Which biaxial strain in the (11-20) plane sets the maximum zone-centre phonon frequency without LO shift of MgO (P6_3/mmc) to a given value

For MgO (P6_3/mmc), I searched for the biaxial strain in the (11-20) plane that gives a maximum zone-centre phonon frequency without LO shift of 535 cm⁻¹ within 3 cm⁻¹, using PET-OMat-S in UPET. Only -2.4, -1.6, -0.8 and 0 % can be run, and nothing in between.

Starting at 0 % gives 521 cm⁻¹.

Result of the first run is too low, and it was taken at the outermost setting. The search therefore continues on the only side left, with -1.6 %, giving 553 cm⁻¹.

A straight-line estimate through the last two runs gives about -0.70 %. Running the nearest setting, -0.8 %, yields 536 cm⁻¹.

The target was 535 cm⁻¹, and this result is within the tolerance, which ends the search.